Our goal is a minimum optical phonon frequency of 149.1 cm⁻¹ for ZrTaSi2 (R-3m), within 0.5 cm⁻¹, and the setting we can change is the biaxial strain in the (0001) plane. We find it by running PBEsol calculations in the unnamed plane-wave code. We cannot choose any setting we like here. The only ones we can run are -2, -1, 0, +1 and +2 %.

To start, we run the calculation at -1 %. It gives 141.6 cm⁻¹. We are too low so far. A single run does not show which way to go, so a second run at +1 % is needed. It gives 146.9 cm⁻¹. If we draw a straight line through the last two results, it meets the target at roughly +1.8 %. We take the closest available setting, +2 %, and get 148.9 cm⁻¹. This run, at +2 %, gives 148.9 cm⁻¹ and so meets the target. We are done after three runs.